Using VASP with r2SCAN+D3(BJ), we locate the biaxial strain in the (001) plane at which SiSe2 (Ibam) reaches a density of 3.731 g/cm³ to within 0.010 g/cm³. The available settings are limited to -1.5, -0.75, 0, +0.75 and +1.5 %.

The search begins at +1.5 %, which gives 3.575 g/cm³. We know that stretching a crystal usually lowers its density. As the present value is too low, the search continues with +0.75 % and obtains 3.627 g/cm³. The last two runs define a straight line that meets the target at about -0.75 %. We therefore calculate at -0.75 %, the nearest option, which gives 3.736 g/cm³. This value is within the tolerance, which ends the search.